Target band gap within a set of crystals that contain zinc

We look for a crystal among 13 crystals that contain zinc with a band gap of 3.0 eV, to within 0.1 eV. Each run covers one candidate, with r2SCAN in GPAW.

The mean atomic mass is available for all candidates:

<table>
<tr><th>candidate</th><th>mean atomic mass (u)</th></tr>
<tr><td>ZnPt3O6 (Cmmm)</td><td>74.66</td></tr>
<tr><td>ZnAlCdAgS4 (I-4)</td><td>55.11</td></tr>
<tr><td>ZnP3 (R-3m)</td><td>39.58</td></tr>
<tr><td>V2Zn3O8 (Cmce)</td><td>32.77</td></tr>
<tr><td>MnZnS2 (P3m1)</td><td>46.11</td></tr>
<tr><td>Mg3ZnS4 (Cm)</td><td>33.32</td></tr>
<tr><td>ZnCdHgTe3 (Imm2)</td><td>126.86</td></tr>
<tr><td>MgZn3O4 (Amm2)</td><td>35.56</td></tr>
<tr><td>ZrTaZnPt (P4mm)</td><td>133.16</td></tr>
<tr><td>ZnCu2PbTe4 (Aem2)</td><td>113.76</td></tr>
<tr><td>Zn3CdS4 (P-43m)</td><td>54.60</td></tr>
<tr><td>ZnAlGaS4 (I-4)</td><td>41.48</td></tr>
<tr><td>ZnCu2PbS4 (I-4)</td><td>65.99</td></tr>
</table>

Earlier results for crystals that contain zinc show that those with a higher mean atomic mass mostly have a smaller band gap. This guides the choice.

1. Starting with ZnCu2PbS4, we obtain a band gap of 0.0 eV.
2. The result is below the target, so the next candidate has a lower mean atomic mass. V2Zn3O8, at 32.77 u, gives 3.0 eV.

This crystal is therefore the one looked for. Search complete after two runs.